The goal is a density of 3.058 g/cm³, within 0.004 g/cm³, for Al3InP4 (R3m), and the setting we vary is the biaxial strain in the (10-10) plane. All runs use WC in SIESTA 5.4.2. Runs are only possible at the following settings: -0.75, 0, +0.75 and +1.5 %.

The search begins at 0 %, where the value is 3.029 g/cm³. Our current value is too low. Physics points the way here: stretching a crystal usually lowers its density. Following that, we moved to −0.75 % and obtained 3.058 g/cm³. With that, the result sits within the tolerance of the target, and the search closes after two runs.